Target: a film height of 11.18 Å for GeSnBi4Se8 (single layer), within 0.03 Å. The setting varied is biaxial strain in its plane, and each run is carried out with r2SCAN in VASP 6.6.1. The permitted settings are fixed at -1.2, 0, +1.2 and +2.4 %, and no other values can be requested.

The search begins with a run at +2.4 %. The result is 10.60 Å. With the first run at the limit of the range giving too low a value, the remaining settings all lie on one side of it. Of these, +1.2 % is taken next. The result is 10.77 Å. Drawing a straight line through the two most recent points suggests about -1.7 %. The closest setting that can be used is -1.2 %, yielding 11.16 Å. As this falls within the tolerance, the search is complete after three runs.